# Among crystals that contain magnesium, a crystal with the wanted effective electron mass

Which of 14 crystals that contain magnesium has an effective electron mass of 0.040 mₑ, within 0.010 mₑ? The effective electron mass is calculated with PBEsol+D3(BJ) in SIESTA 5.4.2, one candidate at a time. The following table lists the band gap of each candidate, taken from earlier calculations.

| candidate | structure | band gap (eV) |
|---|---|---|
| CaMg2As2 | P-3m1 | 1.134 |
| MgZnSe2 | P3m1 | 1.823 |
| KMgSb | P4/nmm | 1.377 |
| MgGeO3 | C2/c | 2.414 |
| Mg3Zn3Te5S | P3m1 | 1.428 |
| KMgAs | P4/nmm | 1.500 |
| Mg2Hg2Se3S | Fmm2 | 0.909 |
| MgCdH4O4 | C2/m | 2.352 |
| MgZnGe2As4 | I-4 | 0.413 |
| MgHgSe2 | P-4m2 | 0.825 |
| Mg3BeHg3S7 | R3m | 0.732 |
| Mg3BeHg3Te7 | R3m | 0.563 |
| Ca2MgO3 | P-3m1 | 3.925 |
| MgZnSe2 | P6_3mc | 1.833 |

In earlier results for crystals that contain magnesium, a larger effective electron mass is mostly found together with a larger band gap. This helps in picking the next candidate. Starting with Mg3BeHg3S7, the calculation gives 0.141 mₑ. The result lies above the target. The next candidate therefore has a smaller band gap: MgZnGe2As4, at 0.413 eV, which gives 0.038 mₑ. The crystal therefore meets the condition, and no further candidates need to be checked.